For NaLiNb2O6 (R3), the pressure yielding a lattice parameter c of 13.6566 Å to within 0.0100 Å is sought. PBEsol calculations with VASP are used for this purpose. The search was confined to the discrete settings 0, 2, 4 and 8 GPa.

At 0 GPa, a value of 13.7985 Å is obtained. Because pressure usually shortens the lattice parameters and the current value was too high, 2 GPa was chosen for the next run, giving 13.7261 Å. Linear estimation based on the last two runs gives a setting of about 3.9 GPa. The run at 4 GPa, the closest available, results in 13.6607 Å. The target of 13.6566 Å is thus met within the tolerance, and no further runs were required.